### Effect of strain along [001] under uniaxial stress on the density of GaInN2 (P-4m2), with a target value in view

I search for the strain along [001] under uniaxial stress that brings the density of GaInN2 (P-4m2) to 6.373 g/cm³ ± 0.004 g/cm³, calculating with PW91 in VASP. I can run calculations only at the following settings: -2.4, -1.2, 0, +1.2 and +2.4 %.

At -1.2 %, the result is 6.414 g/cm³. My current result is too high, and stretching a crystal usually lowers its density. I therefore chose +1.2 % and obtained 6.374 g/cm³. The value is close enough to 6.373 g/cm³, so I end the search after two runs.